The goal is a strain normal to the plane of −1.568 % for InGaZnO4 (R3m), within 0.200 %. We vary the biaxial strain in the (0001) plane and calculate with PBE in the unnamed plane-wave code. Calculations are available only at -1.6, -0.8, +0.8 and +1.6 %.

The first run, at +0.8 %, gives −0.758 %.

The value so far is too high. Since a crystal that is stretched in a plane usually gets thinner across it, the next run uses +1.6 %. It gives −1.522 %.

The result lies within the tolerance. The search ends after two runs.